The thickness of a film with (100) faces at which the density of states near the Fermi level of Co2C (Pnnm) attains 1.31 states/eV per atom, to within 0.02 states/eV per atom, is to be determined. For this purpose, calculations are carried out with PBEsol using GPAW. The settings open to calculation are restricted to 4.3, 6.5, 8.6 and 10.8 Å.

A first calculation is made at 4.3 Å, giving 1.60 states/eV per atom. A value that is too high was obtained in the first run, which used the end point of the range of settings. The remaining settings all lie on one side of it, and 8.6 Å is taken next. It gives 1.30 states/eV per atom. At 8.6 Å, a value of 1.30 states/eV per atom is obtained, which meets the target. In all, two runs were required.